# Dependence of the volume per atom of Sr2Hf7O16 (R-3) on the biaxial strain in the (0001) plane

Calculations with PBE, performed in VASP, are used to find the biaxial strain in the (0001) plane at which Sr2Hf7O16 (R-3) has a volume per atom of 12.33 Å³, allowing a deviation of 0.02 Å³. Calculations are available only at the settings -2.25, -1.5, -0.75 and 0 %.

The search begins at 0 %, where the result is 12.67 Å³. It is established that stretching a crystal usually gives it more volume. Since the value so far is too high, the search moved to -0.75 %, where the calculation gave 12.56 Å³. A linear estimate from the last two results places the target near -2.32 %. The closest setting that can be used is -2.25 %, and it yields 12.32 Å³. Since this value is within the tolerance of the target value, no further runs are needed.